Our question: among 10 crystals that contain molybdenum, which one has a mean nearest-neighbour distance of 2.1969 Å, to within 0.0200 Å? Each candidate is calculated separately with PBEsol in GPAW 26.7.0. For every candidate, the mean atomic mass is already known. The table lists it.

```
candidate   structure  mean atomic mass (u)
Ta5Mo3            R32                 149.1
MoSi2C3          Imm2                  31.4
AlMo4C3      P6_3/mmc                  55.9
Ta3Mo            P2/m                 159.7
TaMo2Si5Ge         Cm                  65.1
WMo2Si5Ge          Cm                  65.4
V3Al2MoN2        P3m1                  41.3
Zr2Al12WMo       Pmmm                  49.1
Ni2Mo            Immm                  71.1
Pd2Mo            Immm                 102.9
```

A useful pattern from earlier results: among crystals that contain molybdenum, a higher mean atomic mass mostly comes with a larger mean nearest-neighbour distance. We will use this as a guide. The first candidate is WMo2Si5Ge, and its mean nearest-neighbour distance comes out as 2.5978 Å. To bring the value down toward the target, we try MoSi2C3, with a lower mean atomic mass of 31.4 u. The result is 1.9042 Å. If the mean atomic mass and the result were linked by a straight line, the target would sit at about 45.7 u. We choose Zr2Al12WMo, whose mean atomic mass of 49.1 u is closest, and get 2.7230 Å. From a linear estimate through the last two points, the target lay near a mean atomic mass of 37.7 u. The nearest candidate left was V3Al2MoN2, with 41.3 u. Its result was 2.1876 Å. This lies within the tolerance, so the search ends with this crystal.